Identifying a crystal with a prescribed change in volume per atom among silver-doped crystals

This section searches 8 silver-doped crystals for one whose change in volume per atom equals 0.4 %, allowing a deviation of 0.1 %. Each candidate is calculated separately in VASP 6.6.1 with r2SCAN. Earlier calculations provide the distance to the site's neighbours for every candidate. These values are collected below.

| candidate | crystal structure | defect | mean distance to neighbours (Å) |
|---|---|---|---|
| MgAl2C2 | P-3m1 | Ag-doped, cell of 45 atoms | 2.6852 |
| Ta2W2Mo | R3m | Ag-doped, cell of 35 atoms | 2.8014 |
| HfTiC | Cmmm | Ag-doped, cell of 24 atoms | 2.2596 |
| TiO2 | I4_1/amd | Ag-doped, cell of 30 atoms | 2.0456 |
| BaSi2 | Pnma | Ag-doped, cell of 24 atoms | 2.6664 |
| Al2CuRh | Pmm2 | Ag-doped, cell of 24 atoms | 2.6603 |
| FePdSi4 | R-3m | Ag-doped, cell of 24 atoms | 2.6085 |
| Ba6Ni5O15 | R32 | Ag-doped, cell of 26 atoms | 2.1714 |

In selecting candidates, use is made of the observation, based on earlier results for silver-doped crystals, that a larger distance to the site's neighbours is mostly associated with a smaller change in volume per atom.

Starting with Ag-doped TiO2, the calculated change in volume per atom is 2.0 %.

To lower the result, a candidate with a larger distance to the site's neighbours is selected, namely Ag-doped HfTiC (2.2596 Å). It yields 0.4 %.

The result matches the target of 0.4 % within the tolerance, so this crystal is identified as the one sought.